We want a crystal with a formation energy of -1.33 eV/atom, within 0.09 eV/atom, from a list of 10 crystals of 5 elements. Method: PBEsol, program: Quantum ESPRESSO, one candidate per run. From earlier calculations we already know the mean nearest-neighbour distance for every candidate. Here they are:

```json
[
  {"candidate": "Hf4Si4P2ICl (I4mm)", "mean nearest-neighbour distance (Å)": 2.633},
  {"candidate": "SrZrTiPbO6 (Pmm2)", "mean nearest-neighbour distance (Å)": 2.051},
  {"candidate": "CdCuAgSiTe4 (I-4)", "mean nearest-neighbour distance (Å)": 2.605},
  {"candidate": "ZnAl3GaCdO8 (R3m)", "mean nearest-neighbour distance (Å)": 1.945},
  {"candidate": "CoNi2PtSi2Ge2 (Pm)", "mean nearest-neighbour distance (Å)": 2.310},
  {"candidate": "NaLaZn2Cd2P4 (Pm)", "mean nearest-neighbour distance (Å)": 2.578},
  {"candidate": "GaIn5Sb3AsP2 (Pm)", "mean nearest-neighbour distance (Å)": 2.607},
  {"candidate": "NiPd2PtSi3Ge (Pm)", "mean nearest-neighbour distance (Å)": 2.384},
  {"candidate": "Ga2In2SbAs2P (Pmm2)", "mean nearest-neighbour distance (Å)": 2.502},
  {"candidate": "YSc3GaInN6 (Cm)", "mean nearest-neighbour distance (Å)": 2.191}
]
```

The choice is guided by earlier results for crystals of 5 elements, where a larger mean nearest-neighbour distance mostly came with a higher formation energy. We started with CoNi2PtSi2Ge2. Its formation energy comes out at -0.48 eV/atom. Since the value exceeds the target, the next candidate is SrZrTiPbO6, whose mean nearest-neighbour distance is smaller at 2.051 Å. Its result is -2.89 eV/atom. Going by a linear estimate, the target sits at a mean nearest-neighbour distance of about 2.219 Å. We ran YSc3GaInN6 (2.191 Å), the closest left, and got -1.30 eV/atom. So this crystal is the one the search was after. Done after three runs.